### Which of the crystals that contain manganese came closest to the wanted maximum atomic spin moment

In this example we had 13 crystals that contain manganese and wanted to find one with a maximum atomic spin moment of 3.720 μB, within 0.050 μB. We calculated the maximum atomic spin moment with PBEsol in FLEUR, one candidate at a time. We did not relax the structures in this step. They had already been relaxed with r2SCAN.

We began by looking up the density of states near the Fermi level of each candidate, which earlier calculations had already provided. These values are collected here.

```
candidate,DOS within 0.2 eV of the Fermi level (states/eV per atom)
MnAu2Sn (Heusler),0.303
MnPtSb (P4_2/mmc),0.470
MnPtBi (P4_2/mmc),0.506
MnFeCo2Ni4 (Pmm2),0.975
ThMn2 (I4/mmm),1.449
MnCo2Ge (Heusler),0.327
MnO (wurtzite),0.108
MnFeNi3Pd3 (Pmmm),0.686
Mn3Ge (P6_3/mmc),1.184
MnCoPdPt (Pmmm),1.227
MnPt2Sn (Heusler),0.512
MnGaPd2 (Heusler),0.493
Mn3Ge (Cu3Au type),1.173
```

Among crystals that contain manganese, a higher density of states near the Fermi level had mostly gone together with a smaller maximum atomic spin moment in earlier results. This pattern helped us decide which candidate to try.

We started with MnPtSb. Its maximum atomic spin moment was 4.004 μB. Too high. We moved to a crystal with a higher density of states near the Fermi level and chose MnFeNi3Pd3, at 0.686 states/eV per atom. Its result was 3.770 μB. Since this matched the target of 3.720 μB closely enough, we had found the crystal we wanted.